At which strain along [1-100] under uniaxial stress does the minimum optical phonon frequency of S (P3_221) reach 130.5 cm⁻¹, within 0.4 cm⁻¹? We answer this with calculations using PBE+D3(BJ) in Quantum ESPRESSO. Runs are available at -3, -1.5, 0, +1.5 and +3 % and at no other settings.

We start at 0 % and get 133.4 cm⁻¹. The value is above the target, but a single run does not show the direction. A second run at -1.5 % gives 135.8 cm⁻¹. From a linear estimate through the last two runs we get about +1.8 %, so we run at the nearest available setting, +1.5 %. It gives 131.6 cm⁻¹. We moved in the right direction, just not far enough. At +3 % we get 129.8 cm⁻¹. This search does not succeed. The neighbouring settings +1.5 % and +3 % give results on either side of the target of 130.5 cm⁻¹, but both are outside the tolerance. The closer result belongs to +3 %, at 129.8 cm⁻¹. Joining the two results with a straight line, we would expect the target at about +2.4 %.